## A search among crystals of three elements for a chosen density

We search 10 crystals of three elements for a crystal whose density is 8.08 g/cm³ to within 0.30 g/cm³. Each candidate is calculated separately with MACE-MPA-0, using MACE. The following table lists the candidates together with their known mean atomic mass.

| candidate | mean atomic mass (u) |
|---|---|
| Si2SnC (R3m) | 47 |
| LiNO2 (Imm2) | 13 |
| SmMn2Si2 (I4/mmm) | 63 |
| IrWO5 (Amm2) | 65 |
| ZnPt3O6 (Cmmm) | 75 |
| GaInSe2 (I4/mcm) | 86 |
| ReMoO6 (Pmm2) | 47 |
| CuScO2 (P4/mmm) | 35 |
| AlW3C2 (P6_3/mmc) | 100 |
| Ta2SiC (P4/mmm) | 100 |

Earlier results for crystals of three elements show that those with a higher mean atomic mass mostly have a higher density, and we use this to guide the choice.

The first candidate is ZnPt3O6, and its density comes out as 10.68 g/cm³. Because the last result is too high, the next choice is Si2SnC, a crystal with a lower mean atomic mass (47 u). It gives 4.22 g/cm³. The value is too low. IrWO5, whose mean atomic mass is higher at 65 u, comes next and gives 7.91 g/cm³. This crystal therefore meets the target of 8.08 g/cm³, and the search is complete.